Using GPAW with LDA, I searched for the pressure at which the Fermi velocity of TiSe2 (CdI2 type) comes to 4.729 ×10⁵ m/s, within 0.010 ×10⁵ m/s. Calculations were possible at 0, 0.5, 1, 1.5 and 2 GPa, and at no other settings.

Starting point 0 GPa, result 4.525 ×10⁵ m/s.

The value from the first run is too low, and that run used the end setting of the range. So the only settings worth trying are on the opposite side. With 1 GPa the result is 4.648 ×10⁵ m/s.

Drawing a straight line through the last two results puts the target near 1.66 GPa. I ran the nearest setting, 1.5 GPa, and got 4.692 ×10⁵ m/s.

The last two runs, joined by a straight line, hit the target at roughly 1.92 GPa. 2 GPa is the nearest setting I can use, and it gives 4.736 ×10⁵ m/s.

This one is inside the tolerance, and the search ends with four runs.

Below is the full list of runs, in the order I made them.

```json
[
  {"pressure (GPa)": 0, "mean Fermi velocity (×10⁵ m/s)": 4.525},
  {"pressure (GPa)": 1, "mean Fermi velocity (×10⁵ m/s)": 4.648},
  {"pressure (GPa)": 1.5, "mean Fermi velocity (×10⁵ m/s)": 4.692},
  {"pressure (GPa)": 2, "mean Fermi velocity (×10⁵ m/s)": 4.736}
]
```